The task is to find the biaxial strain in the (001) plane that gives KMgF3 (cubic perovskite) a mean nearest-neighbour distance of 2.175 Å. The result may differ from the target by 0.001 Å. Each run uses PET-OMAD-S in UPET. We can run calculations at the following settings only: 0, +1.2, +2.4 and +3.6 %.

The search starts at 0 %. The result is 2.161 Å. At this point the value is too low. The relevant fact is that stretching a crystal usually moves its atoms apart. This points to +1.2 % as the next setting. The run gives 2.167 Å.

The last two runs define a straight line. That line meets the target at about +2.8 %. The next run is at the nearest available setting, +2.4 %, and gives 2.173 Å. The last step moved toward the target but fell short. So the next setting is +3.6 %, further along. The result is 2.180 Å. Between +2.4 % and +3.6 % the result passes the target of 2.175 Å. Neither of these neighbouring settings lands within the tolerance. There is no further setting between them. The closest is +2.4 %, giving 2.173 Å. Linear interpolation places the target at about +2.7 %.